The task is to find the biaxial strain in the (001) plane at which the volume per atom of MgZn2CdS4 (I-42m) reaches 22.269 Å³, within 0.020 Å³. We answer this with HSE06 calculations in VASP. The available settings are 0, +0.75, +1.5 and +2.25 %. Nothing in between can be computed.

At 0 %, our first calculation gives 21.914 Å³. It helps to remember that stretching a crystal usually gives it more volume. Our value is too low, so +0.75 % is the next setting on the right side, and it gives 22.037 Å³.

A linear estimate from the last two runs points to about +2.16 %. We take +2.25 %, the closest available setting, and get 22.256 Å³. The result lies within the tolerance, which completes the search.